Finding the thickness of a film with (10-10) faces that gives CdS (wurtzite) a chosen ionisation energy

Which thickness of a film with (10-10) faces gives CdS (wurtzite) an ionisation energy of 6.73 eV? A deviation of up to 0.01 eV is accepted. The ionisation energy is calculated with PBE0@PBE in GPAW. The structures were relaxed beforehand with PBEsol. Runs are possible only at 3.6, 7.2, 10.7 and 14.3 Å.

The first setting tried is 10.7 Å. It yields 6.94 eV. The result lies above the target. Which way to move is not yet clear, so a second run follows at 14.3 Å. It gives 6.95 eV. The direction was wrong. We turn to 3.6 Å, on the other side, which gives 6.73 eV. This is within the tolerance. The search ends.